Searching among crystals with the antifluorite structure for a crystal with a chosen bulk modulus

The search covers 12 crystals with the antifluorite structure and looks for a bulk modulus of 182.0 GPa, allowing 4.0 GPa. Candidates are calculated singly with PET-OMat-S, using UPET. The table below lists the mean nearest-neighbour distance of each candidate, as known from earlier calculations.

```
candidate  mean nearest-neighbour distance (Å)
Al2Ni                                     2.46
Ga2Pt                                     2.61
Mg2Si                                     2.76
Ca2Ge                                     3.12
Cu2C                                      2.15
In2Ni                                     2.70
Hg2Pt                                     2.83
Cs2S                                      3.56
Al2Pt                                     2.58
In2Au                                     2.88
In2Pt                                     2.80
Zn2Pt                                     2.59
```

Among crystals with the antifluorite structure, earlier results show that those with a larger mean nearest-neighbour distance mostly have a lower bulk modulus. This guides the choice of the next candidate. The first calculation, for Cs2S, yields 13.2 GPa. This is too low, so the next candidate should have a smaller mean nearest-neighbour distance. The choice is Al2Ni, whose mean nearest-neighbour distance is 2.46 Å, and it gives 106.3 GPa. The result falls short of the target, so the search moves to Cu2C, whose mean nearest-neighbour distance of 2.15 Å is smaller. It gives 179.8 GPa. Since the result lies within the tolerance around the target of 182.0 GPa, this crystal is the one sought, and the search is complete.